Using MACE-MPA-0 in MACE, we look for the biaxial strain in the (100) plane at which Cd3SeS2 (Cm) reaches a mean nearest-neighbour distance of 2.583 Å, allowing a deviation of 0.001 Å. Runs exist for -2.25, -1.5, -0.75 and 0 % and for no other settings, so the question has to be answered on this grid.

A first calculation at 0 % yields 2.595 Å. As stretching a crystal usually moves its atoms apart, and the present value is too high, the search moves towards −1.5 %. With this setting we obtain 2.585 Å.

The direction is right, but the target has not been reached. The next run, at −2.25 %, yields 2.580 Å. Since −2.25 % and −1.5 % are adjacent settings and the target of 2.583 Å lies between their results, the search cannot be refined any further. Neither result is within the tolerance. We report −1.5 % as the closer one, with 2.585 Å. Drawing a straight line between the two results, the target would be reached at about −1.80 %.

The following table summarises the runs made, keeping the order in which they were done.

<table>
<tr><th>strain (%)</th><th>mean nearest-neighbour distance (Å)</th></tr>
<tr><td>0</td><td>2.595</td></tr>
<tr><td>−1.5</td><td>2.585</td></tr>
<tr><td>−2.25</td><td>2.580</td></tr>
</table>